## Searching among crystals of space group F-43m for a target mean nearest-neighbour distance

Here we search 12 crystals of space group F-43m for a mean nearest-neighbour distance of 2.2250 Å within 0.0200 Å. We run LDA calculations in VASP 6.6.1, one candidate after the other.

For every candidate we already know the mean atomic mass, as the following table shows.

| candidate | mean atomic mass (u) |
|---|---|
| CsKRuF6 | 43 |
| HfNi5 | 79 |
| BaNaZrBiO6 | 56 |
| Be5Co | 17 |
| V4CdHgO8 | 46 |
| KCaHfNbO6 | 45 |
| NaCaHfNbO6 | 43 |
| TaAlAgRu | 104 |
| MgZrInIr | 106 |
| LiCoIrSi | 72 |
| RbCaHfNbO6 | 49 |
| CsCaHfNbO6 | 54 |

Earlier results for crystals of space group F-43m show that those with a higher mean atomic mass mostly have a larger mean nearest-neighbour distance. We use this to guide the choice.

1. For HfNi5, our first candidate, the calculation gives 2.4251 Å.
2. That is too high, so we turn to a crystal with a lower mean atomic mass: BaNaZrBiO6, with 56 u. It gives 2.2294 Å.

So this crystal fits the target within the tolerance, and we stop here.